This section seeks, among 13 crystals of 5 elements, a crystal whose band gap equals 3.31 eV to within 0.20 eV, with each candidate calculated in turn using HSE06@PBE as implemented in GPAW. The crystal structures used in these calculations had previously been relaxed with PBEsol.

Each candidate's mean atomic mass is available beforehand and is given in the following table.

| candidate | mean atomic mass (u) |
|---|---|
| Cs2AlInBr4Cl2 (I4/mmm) | 80 |
| SrCaHfSnO6 (F-43m) | 52 |
| BaNaZrBiO6 (F-43m) | 56 |
| Li2SiSnCO7 (P2_1/m) | 24 |
| CsRbSnPbCl6 (P2/m) | 76 |
| K2SnPbIBr5 (Pmmm) | 93 |
| CsRbGa2BrCl5 (Imm2) | 61 |
| BaSrHfSnO6 (I-4) | 62 |
| KNaTaNbO6 (F-43m) | 43 |
| BaSr2Sn4PbO12 (P4/mmm) | 59 |
| MgZnCd2Te2S2 (P1) | 79 |
| Mg6Zn4CdHgO12 (P1) | 38 |
| CsRbSiI5Br (Imm2) | 107 |

Among crystals of 5 elements, a higher mean atomic mass has mostly gone together with a smaller band gap in earlier results, which provides a guide for the search. The first crystal calculated is CsRbSnPbCl6, which gives 2.06 eV. Because the value is below the target, BaSr2Sn4PbO12 is tried next, since its mean atomic mass of 59 u is lower. It returns 3.03 eV. This falls short of the target, and the search therefore turns to a crystal with a lower mean atomic mass, namely BaNaZrBiO6 (56 u). Its result is 3.17 eV. This is accordingly the crystal that the search set out to find.